The aim is to find the share of Si replaced by In at which CoPtSi2 (Pmc2_1) attains a distance to the site's neighbours of 2.685 Å, to within 0.004 Å. Calculations with PBE in the unnamed code provide the answer. We restrict the runs to 0, 6.25, 12.5 and 25 %, and no intermediate settings are computed.

The search starts at 6.25 %, where the result is 2.658 Å. We need a second point to find the direction, as the result is too low. At 0 %, the calculation yields 2.501 Å.

The last step goes the wrong way, so the next run lies on the other side, at 25 %, and gives 2.683 Å. With 2.683 Å at 25 %, the search reaches its target of 2.685 Å after three runs.